### The substitution energy of silicon-doped crystals and the search for a match

This search runs through 13 silicon-doped crystals, one calculation at a time, until one has a substitution energy of 0.98 eV, within 0.20 eV. All calculations use r2SCAN in the unnamed plane-wave code. The starting point is the change in volume per atom of each candidate, which earlier calculations have already supplied:

| candidate | crystal structure | defect | change in volume (%) |
|---|---|---|---|
| AlIn5As6 | Cm | Si-doped, cell of 24 atoms | -0.138 |
| TaGe2 | P6_222 | Si-doped, cell of 27 atoms | -0.573 |
| Nb2AsP | Imm2 | Si-doped, cell of 36 atoms | -0.213 |
| Mg2InAgTe4 | I-42m | Si-doped, cell of 32 atoms | -0.960 |
| ZrO2 | P2_1/c | Si-doped, cell of 24 atoms | 2.972 |
| AlGa2In3N6 | Cm | Si-doped, cell of 36 atoms | -0.611 |
| Ba2In2O5 | Ima2 | Si-doped, cell of 36 atoms | -2.919 |
| ZrZnN2 | P3m1 | Si-doped, cell of 36 atoms | 2.883 |
| AlGa5As6 | R3 | Si-doped, cell of 24 atoms | -0.154 |
| La2MgGeO6 | R-3 | Si-doped, cell of 40 atoms | -1.409 |
| Y2CS | R-3m | Si-doped, cell of 28 atoms | 3.360 |
| MgScGaSnN4 | Pm | Si-doped, cell of 32 atoms | 4.466 |
| ScZnAlO4 | R3m | Si-doped, cell of 28 atoms | 0.469 |

Previous results for silicon-doped crystals point to a pattern. Those with a larger change in volume per atom tend to have a higher substitution energy, and this pattern steers the search.

For Si-doped ZrZnN2, tried first, the substitution energy is 4.27 eV. The last result lies above the target, which calls for a smaller change in volume per atom. The candidate Si-doped ScZnAlO4, at 0.469 %, yields 3.66 eV. Too high, so we move to a smaller change in volume per atom. The choice is Si-doped La2MgGeO6, whose change in volume per atom is -1.409 %, and its result is -3.13 eV. A straight line through the last two results puts the target at a change in volume per atom of about -0.272 %. Of the candidates left, Si-doped Nb2AsP comes nearest (-0.213 %), and it gives 1.01 eV. That result lies within the tolerance, which makes this crystal the one being sought. The search ends after four runs.